The mean nearest-neighbour distance across crystals that contain fluorine and the search for a target value

We ask which of 9 crystals that contain fluorine has a mean nearest-neighbour distance of 2.226 Å, within 0.010 Å, and calculate the mean nearest-neighbour distance one candidate at a time with PET-OMAD-S+D3(BJ) in UPET.

We start from the mean atomic mass, which the table gives for each candidate.

| candidate | mean atomic mass (u) |
|---|---|
| TiBr2F2 (Cmmm) | 49.13 |
| NaSbF6 (Fm-3m) | 32.34 |
| NaLi4F5 (I4/mmm) | 14.57 |
| InHF2 (P4/mmm) | 38.46 |
| BaCdCl2F2 (R-3m) | 59.77 |
| H3CF (P2_1/c) | 6.81 |
| HfI2F2 (Cmmm) | 94.06 |
| HfBr2F2 (Cmmm) | 75.26 |
| HfCl2F2 (Cmmm) | 57.48 |

Earlier work on crystals that contain fluorine shows the mean nearest-neighbour distance mostly rising together with the mean atomic mass, so candidates with a higher mean atomic mass are expected to have a larger mean nearest-neighbour distance. Our first calculation, on H3CF, returns 1.162 Å. The value falls short, so we move to HfI2F2, with a higher mean atomic mass of 94.06 u. It returns 2.310 Å. Since the value lies above the target, we choose a lower mean atomic mass and calculate HfBr2F2 (75.26 u), which gives 2.221 Å. HfBr2F2 yields 2.221 Å and so meets the target. The search takes three runs.